# Setting the biaxial strain in the (001) plane to hit a target maximum zone-centre phonon frequency without LO shift for MgGeO3 (Pnma)

The maximum zone-centre phonon frequency without LO shift of MgGeO3 (Pnma) should come to 743 cm⁻¹, within 1 cm⁻¹. I searched for the biaxial strain in the (001) plane that does this, using PBEsol in VASP. We can only run it at -0.5, 0, +0.5 and +1 %.

I began with a run at 0 %. It came out at 738 cm⁻¹. That is too low. One run doesn't tell which way to go, so I ran a second one at +0.5 %. It gave 733 cm⁻¹.

A straight line through the last two runs reaches the target at about -0.50 %. The nearest available setting is -0.5 %. It gave 743 cm⁻¹. This lies within the tolerance of the target. The search took three runs.